### On the biaxial strain in its plane required for a chosen minimum direct gap in BiIO (single layer)

At which biaxial strain in its plane does the minimum direct gap of BiIO (single layer) reach 2.570 eV, within 0.010 eV? Calculations with HSE06@PBE in GPAW 26.7.0 are used to find out. Relaxation of the structures was done separately, with r2SCAN, before the present calculations. Runs can be performed at 0, +0.75, +1.5 and +2.25 % and at no other settings.

Run one is made at 0 % and gives 2.740 eV. A value too high at the extreme setting leaves settings on one side only. Of these, +0.75 % comes next. Its result is 2.655 eV. By a linear estimate from the two most recent runs, the target lies at about +1.50 %. At +1.5 %, the nearest available setting, the result is 2.572 eV. This is within the tolerance, and the search ends.